This section searches 14 crystals that contain hafnium for a mean nearest-neighbour distance of 2.128 Å within 0.030 Å, calculating one candidate at a time with PBEsol in VASP. The candidates are listed below with their mean atomic mass, which is known beforehand.

```
candidate            mean atomic mass (u)
Zr3Hf3C5N (P31m)                       74
Hf2TaVSi4 (Pmmm)                       88
Ca3Hf3Cd2C2 (P-4m2)                    90
Ba2HfTiO6 (P4mm)                       60
BaHfP2O8 (P-3m1)                       42
HfTiSiSnO8 (Pmmm)                      42
BaSc2HfO6 (P4/mmm)                     50
Hf2Ti2C3N (R-3m)                       63
HfWSi4 (F222)                          79
Hf2SiN4 (Cc)                           63
HfTi2WO8 (Pm)                          49
HfTiIr2Si4 (Pm)                        90
HfSn3S8 (P-4m2)                        66
HfTi2RuO8 (C2/m)                       42
```

Within crystals that contain hafnium, those with a higher mean atomic mass have in earlier results mostly shown a larger mean nearest-neighbour distance. The next candidate is chosen with this in mind.

The first calculation, for BaHfP2O8, yields a mean nearest-neighbour distance of 1.691 Å. The result falls short of the target. The next candidate is therefore HfSn3S8, whose mean atomic mass is higher at 66 u. Its result is 2.485 Å. Too high a result calls for a lower mean atomic mass. The candidate HfTi2WO8, at 49 u, gives 1.965 Å. A straight line through the last two results places the target at a mean atomic mass of about 54 u. Of the remaining candidates, BaSc2HfO6 comes nearest (50 u), and it gives 2.128 Å. Since this crystal matches the target of 2.128 Å, the search concludes with it.